# Choice of biaxial strain in the (110) plane for a target volume per atom of ScN (rock salt)

The volume per atom of ScN (rock salt) should reach 11.36 Å³, within 0.02 Å³. The biaxial strain in the (110) plane needed for this is found by HSE06 calculations in VASP 6.6.1. Only the settings -0.75, 0, +0.75 and +1.5 % are accessible to the calculations.

A first run at +0.75 % gives 11.51 Å³. The result so far is too high. The search continues on the side indicated by the fact that stretching a crystal usually gives it more volume, with -0.75 % giving 11.24 Å³. A straight line through the two latest results meets the target near -0.08 %, so 0 % is run next. It gives 11.37 Å³. The result is within tolerance, which ends the search after three runs.